### Strain along [11-20] under uniaxial stress and the volume per atom of ZrRuN2 (R-3m)

Calculations with optB88-vdW in VASP 6.6.1 show at which strain along [11-20] under uniaxial stress the volume per atom of ZrRuN2 (R-3m) comes to 10.877 Å³, within 0.010 Å³. Only the settings -3, -1.5, 0, +1.5 and +3 % are available for runs.

The first run, at +1.5 %, gives 10.802 Å³.

A value that is too low calls for a change of setting. Since stretching a crystal usually gives it more volume, the change went toward +3 %. This gave 10.877 Å³.

This is close enough to the target of 10.877 Å³. The search stops here.